Goal: among 9 crystals that contain germanium, a crystal with a shear modulus of 10.50 GPa (within 2.00 GPa). Each candidate was run singly with SevenNet-0 in SevenNet 0.13.0. Earlier calculations had given the mean nearest-neighbour distance for every candidate. These values are listed below.

\begin{tabular}{lrr}
\hline
candidate & structure & mean nearest-neighbour distance (Å) \\
\hline
CaGeO3 & cubic perovskite & 2.0519 \\
CoNi3Si2Ge2 & Pm & 2.3198 \\
Ti3Co3SiGe2 & P-6 & 2.4234 \\
Mg4Si2GeSnN8 & P1 & 1.8808 \\
Cu2Ge & antifluorite & 2.4534 \\
Co3IrSiGe & Pm & 2.3457 \\
MgGeO2 & R-3m & 2.1842 \\
SiGe & zinc blende & 2.4234 \\
TiSi2GeN4O2 & P1 & 1.7252 \\
\hline
\end{tabular}

Among crystals that contain germanium, a larger mean nearest-neighbour distance had mostly gone with a lower shear modulus in earlier results. The search was steered by this.

Run 1 was on CoNi3Si2Ge2. The shear modulus came to 35.11 GPa. Too high, so a crystal with a larger mean nearest-neighbour distance was taken next: Cu2Ge (mean nearest-neighbour distance 2.4534 Å). It gave 11.01 GPa. The value fell within the tolerance, so the search ended with this crystal.